Ge2PbC (R3m): finding the right biaxial strain in the (11-20) plane for a target volume per atom

So for Ge2PbC (R3m), we're looking for the biaxial strain in the (11-20) plane where the volume per atom comes out at 20.498 Å³, within 0.050 Å³. The runs are PBEsol, done in VASP. We can't pick any setting we like. We can run at -1.6, -0.8, 0, +0.8 and +1.6 %, and only there.

Let's begin at 0 %. We get 20.635 Å³. So far the value is too high. We know that stretching a crystal usually gives it more volume. So the next setting is -1.6 %. It gives 20.167 Å³. Draw a straight line through the last two runs. It hits the target at about -0.47 %. The nearest setting we can use is -0.8 %. There we get 20.399 Å³. So the search ends without a match. The target is 20.498 Å³. It sits between -0.8 % and 0 %. There is no setting between those two. The best we have is -0.8 %, which gives 20.399 Å³. A linear estimate puts the target at about -0.46 %.

The table below lists every run so far, in order.

| strain (%) | volume per atom (Å³) |
|---|---|
| 0 | 20.635 |
| -1.6 | 20.167 |
| -0.8 | 20.399 |